This section reports on a search among 10 crystals of space group Pm that contain phosphorus for one with a band gap of 0.58 eV, with a tolerance of 0.05 eV. Each candidate is calculated in turn with PBEsol in Quantum ESPRESSO. The geometries were not relaxed in the present calculations. They had been relaxed earlier with PBE. The table below gives the known mean atomic mass for every candidate.

```
candidate      mean atomic mass (u)
In8As7P                        92.1
Ga2In3SbAsP3                   77.4
Ga4In6SbAs3P6                  75.0
Ga4SbAs2P                      72.7
Al8As7P                        48.2
Ga8As7P                        69.6
Al6Sb3As2P                     59.0
Al2GaInP4                      45.3
Ga6Sb3As2P                     80.4
AlGa2InP4                      50.6
```

For crystals of space group Pm that contain phosphorus, a higher mean atomic mass has mostly been accompanied by a smaller band gap in earlier results. This relation is used to direct the search.

The first candidate is In8As7P, whose band gap comes out as 0.00 eV.

Because the result is too low, a candidate with a lower mean atomic mass followed, namely Ga4In6SbAs3P6 with 75.0 u. The calculated value is 0.00 eV.

As the value is too low, the search moved to a lower mean atomic mass, taking Al6Sb3As2P (59.0 u). The outcome was 0.58 eV.

As this agrees with the target of 0.58 eV, the crystal in question is the one sought, found after three runs.